The aim is to find which of 15 crystals that contain carbon has a minimum direct gap of 1.17 eV, within 0.20 eV. The minimum direct gap is calculated with G0W0@PBEsol in VASP, one candidate at a time. The geometries of the crystals come from an earlier relaxation with PBE.

For all candidates, the mean atomic mass is known in advance, as shown below.

```
candidate,mean atomic mass (u)
SiC (P3m1),20.0
SiC (zinc blende),20.0
SiC (wurtzite),20.0
Si3CO8 (Cmmm),18.7
GeC7 (P-43m),19.6
SnC (P6_3mc),65.4
SiC7 (P-43m),14.0
Si3SnC4 (P3m1),31.4
HfSiC2 (P6_3mc),57.6
Si3PbC4 (P3m1),42.4
MgB2C2 (P-3m1),14.0
ZrSiC2 (R3m),35.8
MgAl2C2 (P-3m1),20.5
LiC (Immm),9.5
Si5SnC6 (R3),27.6
```

Previous work on crystals that contain carbon indicates that a higher mean atomic mass usually accompanies a smaller minimum direct gap. This relation helps decide which candidate to try next.

We begin with HfSiC2, for which the calculation gives 1.50 eV. The result lies above the target, so the next choice is SnC, with a higher mean atomic mass of 65.4 u. This gives 1.15 eV. The result falls within the tolerance, so this crystal is the one sought, found after two runs.